The question was which of 9 crystals that contain silver had a density of 5.8 g/cm³, within 0.3 g/cm³. We calculated the density one candidate at a time, with PET-MAD-S 1.6 in UPET 0.3.1. The mean atomic mass of every candidate was already known and was listed as follows.

\begin{tabular}{lrr}
\hline
candidate & structure & mean atomic mass (u) \\
\hline
Li7Ag2N3 & R-3m & 25.5 \\
LuYAgOs & F-43m & 140.5 \\
Ta3AgPtW3 & Pmmm & 174.7 \\
NaYAg5Ir5 & Cmm2 & 134.4 \\
InAgAuSn & P3m1 & 134.6 \\
Ag3Au & I4/mmm & 130.1 \\
Rb2AgBiF6 & Fm-3m & 60.2 \\
NaAg4Br5 & C2/m & 85.4 \\
InAg2Au & P-3m1 & 131.9 \\
\hline
\end{tabular}

Earlier work on crystals that contain silver had shown that a higher mean atomic mass mostly meant a higher density, so we chose accordingly.

The first candidate was InAgAuSn, and its density came out as 9.8 g/cm³.

It was too high, so we went for a crystal with a lower mean atomic mass. That was NaAg4Br5, at 85.4 u, and it came out at 5.8 g/cm³.

That result met the target, and we were done after two runs.